Matching a wanted minimum direct gap among crystals of space group Pnma

Our task is to find, among 13 crystals of space group Pnma, a crystal whose minimum direct gap is 3.40 eV, within 0.20 eV. Each candidate is calculated in turn with r2SCAN, using the unnamed code. For each candidate, the table lists the volume per atom from earlier calculations.

<table>
<tr><th>candidate</th><th>volume per atom (Å³)</th></tr>
<tr><td>ScTa3O9</td><td>11.2</td></tr>
<tr><td>CuSbS2</td><td>21.0</td></tr>
<tr><td>CuBiS2</td><td>22.0</td></tr>
<tr><td>As2Se3</td><td>26.4</td></tr>
<tr><td>GaHO2</td><td>8.2</td></tr>
<tr><td>YAlO3</td><td>10.2</td></tr>
<tr><td>Cu2HIO</td><td>17.7</td></tr>
<tr><td>CsGeBr3</td><td>34.7</td></tr>
<tr><td>CsSnBr3</td><td>37.4</td></tr>
<tr><td>Ca2Si</td><td>27.5</td></tr>
<tr><td>PbF2</td><td>16.0</td></tr>
<tr><td>CuAsS2</td><td>19.5</td></tr>
<tr><td>Ba2SnO4</td><td>19.0</td></tr>
</table>

To choose the next candidate, we use a trend seen in earlier results for crystals of space group Pnma: where the volume per atom is larger, the minimum direct gap is mostly smaller.

Our first candidate, CuAsS2, has a minimum direct gap of 0.45 eV. We fall short of the target, so the next candidate is YAlO3, with a smaller volume per atom of 10.2 Å³. Its result is 6.27 eV. A straight line through the last two results puts the target at a volume per atom of about 14.8 Å³. Among the crystals left, PbF2 comes nearest, with 16.0 Å³, and it gives 5.01 eV. This is too high, so we turn to a crystal with a larger volume per atom: Ba2SnO4, whose volume per atom is 19.0 Å³. It gives 3.52 eV. That is close enough to the target of 3.40 eV, so this crystal is our answer.